## Worked example: tuning the mean nearest-neighbour distance of InP (zinc blende) through the biaxial strain in the (001) plane

The task in this exercise is to find the biaxial strain in the (001) plane that brings the mean nearest-neighbour distance of InP (zinc blende) to 2.5431 Å, to within 0.0007 Å, using Vashishta as implemented in LAMMPS 22 Jul 2025. Calculations are available only at the following settings: -0.5, 0, +0.5 and +1 %.

At +1 %, the first result is 2.5486 Å. The value so far is too high. Because stretching a crystal usually moves its atoms apart, the next setting should lie on the side this indicates, so we try 0 %. It gives 2.5411 Å. A straight line through the last two runs reaches the target at about +0.27 %. The nearest available setting is +0.5 %, which gives 2.5448 Å. Since 0 % and +0.5 % are neighbours and their results straddle 2.5431 Å without either falling within the tolerance, no available setting fits. The best we can do is +0.5 %, at 2.5448 Å. Drawing a straight line between the two results, the target is reached at about +0.27 %.

Gathered in one place, the runs of this exercise are listed below in the sequence in which they were made.

| strain (%) | mean nearest-neighbour distance (Å) |
|---|---|
| 1 | 2.5486 |
| 0 | 2.5411 |
| 0.5 | 2.5448 |